**The band gap across crystals that contain indium and the crystal closest to a target**

Target: a band gap of 0.4 eV, with a tolerance of 0.1 eV, from a pool of 13 crystals that contain indium. We calculate candidates one by one with PBE+D3(BJ) in GPAW.

For each candidate, the formation energy is already known from earlier calculations, as listed here.

\begin{tabular}{lrr}
\hline
candidate & structure & formation energy (eV/atom) \\
\hline
GaInSe2 & Pmn2\_1 & -0.516 \\
InB3As2N6 & P3m1 & 0.235 \\
In3TeSeS & Cm & -0.440 \\
InB5N6 & R32 & -0.688 \\
InAuSbCl & Pmn2\_1 & -0.224 \\
Al3InSb2As2 & P-4m2 & -0.175 \\
InSbTe3 & R3m & -0.186 \\
InB2As3 & P-3m1 & 0.260 \\
Al2GaIn9Se12 & P31m & -0.505 \\
InHgO2 & P4mm & -0.559 \\
VInN2Cl2 & Cm & -0.566 \\
Ga9In3TeSe2S9 & P31m & -0.612 \\
TaInSe4 & P2/m & -0.533 \\
\hline
\end{tabular}

The choice follows a trend seen for crystals that contain indium. Earlier results show that a higher formation energy mostly comes with a smaller band gap.

For InAuSbCl, the first candidate, the band gap is 0.0 eV. Too low, which points to a lower formation energy. Al2GaIn9Se12, at −0.505 eV/atom, gives 0.6 eV. The linear estimate from the last two results is a formation energy of about −0.411 eV/atom. Of those left, In3TeSeS is nearest at −0.440 eV/atom: 0.4 eV. The search stops with this crystal, since it is the one we were looking for.